Using PBEsol in the unnamed plane-wave code, we search for the biaxial strain in the (001) plane at which Al4Co2RhRu (I4/mmm) has a strain normal to the plane of 0.7 %, to within 0.1 %. Calculations are available only at -1.5, -0.75, +0.75 and +1.5 %.

Starting at -0.75 %, we obtain 0.5 %. The value so far is too low. Since a crystal that is stretched in a plane usually gets thinner across it, the next run used -1.5 %, which gave 1.1 %. Between -1.5 % and -0.75 %, two adjacent settings, the result passes through 0.7 % without either run falling within the tolerance. The search thus ends without a match. The nearest result, 0.5 %, belongs to -0.75 %, and interpolation places the target at about -1.00 %.